Which of 12 crystals that contain indium has a transverse speed of sound of 2.61 km/s, within 0.04 km/s? Calculations in CP2K with LDA answer this, one candidate after another. The table below lists the mean atomic mass of each candidate. These values are already known.

<table>
<tr><th>candidate</th><th>structure</th><th>mean atomic mass (u)</th></tr>
<tr><td>AlInP2</td><td>P-4m2</td><td>50.94</td></tr>
<tr><td>GaInAsN</td><td>R3m</td><td>68.37</td></tr>
<tr><td>AlIn2Sb2As</td><td>P3m1</td><td>95.84</td></tr>
<tr><td>GaInSb2</td><td>P-4m2</td><td>107.02</td></tr>
<tr><td>AlInBSb3</td><td>Cc</td><td>86.32</td></tr>
<tr><td>In4SbAs2P</td><td>P-42m</td><td>95.23</td></tr>
<tr><td>In3SbP2</td><td>P3m1</td><td>88.03</td></tr>
<tr><td>Al2GaInSb4</td><td>P-4m2</td><td>90.69</td></tr>
<tr><td>InP</td><td>wurtzite</td><td>72.90</td></tr>
<tr><td>Sc2InN3</td><td>P-3m1</td><td>41.13</td></tr>
<tr><td>CuInS2</td><td>I-42d</td><td>60.62</td></tr>
<tr><td>AlIn2As3</td><td>P3m1</td><td>80.23</td></tr>
</table>

Earlier results for crystals that contain indium help here. In them, mean atomic mass and transverse speed of sound mostly move in opposite directions. The choice of candidate follows from this.

1. The first crystal tried is AlIn2Sb2As. The result is 2.21 km/s.
2. The value is too low. We therefore choose a crystal with a lower mean atomic mass. That crystal is AlInBSb3, with 86.32 u. It gives 2.56 km/s.
3. The value lies below the target. So the next candidate should have a lower mean atomic mass. We take AlIn2As3, whose mean atomic mass is 80.23 u. The result is 2.49 km/s.
4. The value for AlIn2As3 went away from the target. This contradicts the rule of thumb. The mean atomic mass is only part of the picture. The search goes on from here. Since the result is too low, the next candidate has a lower mean atomic mass. It is InP, whose mean atomic mass is 72.90 u. The calculation gives 2.62 km/s.

This crystal meets the target within the tolerance. No further candidates are needed.